For GaN (wurtzite), we look for the strain along [0001] under uniaxial stress at which the density comes to 6.23 g/cm³, allowing a deviation of 0.01 g/cm³. Each run uses PBEsol in VASP. Calculations are available only at the following settings: -3, -2, -1 and 0 %.

A first calculation at -1 % returns 6.16 g/cm³.

The value so far is too low. Because stretching a crystal usually lowers its density, the next setting should lie on the side this indicates, so we try -3 %. It gives 6.23 g/cm³.

Here the result meets the target within the tolerance, and the search is complete after two runs.